**Identifying a crystal with a prescribed density among crystals that contain niobium**

The goal was to identify which of 10 crystals that contain niobium has a density of 15.82 g/cm³ to within 0.30 g/cm³. For this purpose, the density was calculated with PBE in the unnamed plane-wave code, one candidate after another. As a guide to the search, the table below lists the mean atomic mass of each candidate, which is already known.

```
candidate	mean atomic mass (u)
NbRe2 (P6/mmm)	155.11
Nb2WSe5 (P3m1)	95.56
Y3NbO (P6/mmm)	75.12
K2Nb2O (P6/mmm)	56.00
Nb2W (P6_3/mmc)	123.22
Nb2B3C (P4/mmm)	38.38
Nb3B5 (P4mm)	41.60
YNb2 (I4/mmm)	91.57
Nb3MoTe8 (P-3m1)	116.29
Nb3MoTe2 (P4mm)	104.98
```

Earlier results for crystals that contain niobium show that those with a higher mean atomic mass mostly also have a higher density, and this trend guided the choice among the candidates. We began with Nb3MoTe2, for which the calculation yields 7.90 g/cm³. The value falls short of the target, and we therefore selected NbRe2, whose mean atomic mass of 155.11 u is higher. Its calculation gives 15.86 g/cm³. Its value matches the target of 15.82 g/cm³ within the tolerance, so this is the crystal that was sought.